# Selection among crystals that contain selenium by minimum direct gap

Here the aim was a minimum direct gap of 0.38 eV, within 0.03 eV, among 10 crystals that contain selenium. Each candidate was calculated in turn at the MS2 level in VASP 6.6.1. Prior to these calculations, all structures were relaxed with r2SCAN+rVV10.

The mean atomic mass of each candidate is already known and listed below.

| candidate | structure | mean atomic mass (u) |
|---|---|---|
| Se2C | Pa-3 | 56.65 |
| Pb4Se3S | Pmm2 | 137.22 |
| Ge4TeSe2S | Pm | 76.02 |
| Pb4TeSe2S | Pm | 143.30 |
| Sn4TeSe2S | Pm | 99.06 |
| SnSe | Pnma | 98.84 |
| PtSeS | P3m1 | 102.04 |
| Pb4Se3S | P4/mmm | 137.22 |
| SnSeS | Pm | 76.58 |
| GeSnSeS | P2_1/m | 75.59 |

Guided by earlier results for crystals that contain selenium, candidates were chosen on the basis that a higher mean atomic mass mostly goes with a smaller minimum direct gap among them. Starting with SnSe, we obtain a minimum direct gap of 0.89 eV. Being too high, the value calls for a higher mean atomic mass. For Pb4Se3S (P4/mmm), with 137.22 u, the result is 0.37 eV. This crystal is therefore the one sought, and the search ended after two runs.